### Finding the thickness of a film with (100) faces that gives ZnAg2SiSe4 (I-4) the wanted band gap

Using optB88-vdW in CP2K 2026.2, I search for the thickness of a film with (100) faces at which the band gap of ZnAg2SiSe4 (I-4) equals 1.129 eV, within 0.030 eV. For the structures themselves I relied on a prior relaxation with PBE. I can only run the calculation at the following settings: 6, 9, 12 and 15 Å.

A run at 9 Å comes first, and it yields 1.266 eV.
The value is too high. With only one run I cannot tell in which direction to move, so I try 15 Å next and obtain 1.012 eV.
With the target caught between 9 Å and 15 Å, the next run is at 12 Å, which gives 1.145 eV.
That meets the tolerance, and the search is complete.